A search of films with (110) faces for a given maximum atomic spin moment

Calculations with PW91 in FLEUR are used to search 8 films with (110) faces for one with a maximum atomic spin moment of 2.9 μB, within 0.1 μB. Only one candidate is calculated at a time. Before the values were computed, the structures were relaxed with PBE.

The table below lists the density of states near the Fermi level of the candidates, taken from earlier calculations.

| candidate | crystal structure | film | DOS within 0.2 eV of the Fermi level (states/eV per atom) |
|---|---|---|---|
| AlFeRh2(110) | – | 8 Å, Fe at the surface | 0.66 |
| Mn2Fe3Ni5(110) | – | 9 Å, Mn at the surface | 0.81 |
| Al2Fe3Ni5(110) | – | 9 Å, Al at the surface | 0.79 |
| Fe3Si(110) | Fm-3m | 7.9 Å | 0.93 |
| FeNi(110) | – | 9 Å, Fe at the surface | 0.85 |
| MnNi(110) | P4/mmm | 10.4 Å | 0.59 |
| MnZnPd2(110) | Pmmm | 9.0 Å | 0.39 |
| MnInNi2(110) | Heusler | 8.6 Å | 0.66 |

Earlier results for films with (110) faces show that those with a higher density of states near the Fermi level mostly have a smaller maximum atomic spin moment. This is used to guide the choice of the next candidate.

The first candidate is Mn2Fe3Ni5(110), and its maximum atomic spin moment is found to be 3.8 μB.

Since the result exceeds the target, the next candidate should have a higher density of states near the Fermi level. Fe3Si(110) is chosen (0.93 states/eV per atom), and 2.6 μB is obtained.

If the last two results are joined by a straight line, the target corresponds to a density of states near the Fermi level of roughly 0.90 states/eV per atom. Among those not yet calculated, FeNi(110) (0.85 states/eV per atom) is nearest, and the result is 2.9 μB.

This crystal is therefore the one sought, and the search is ended.